Here's a search for the pressure at which CdSnO2 (P4mm) has a density of 6.793 g/cm³ (tolerance 0.020 g/cm³). All runs are r2SCAN+D3(BJ), done in GPAW 26.7.0. For reference, the setup only allows runs at 0, 1, 2 and 3 GPa.

Starting at 0 GPa, the result is 6.609 g/cm³.

As the value is too low and pressure raises the density, the search shifts to 1 GPa. That run gave 6.786 g/cm³. That's within the tolerance, so the search is done.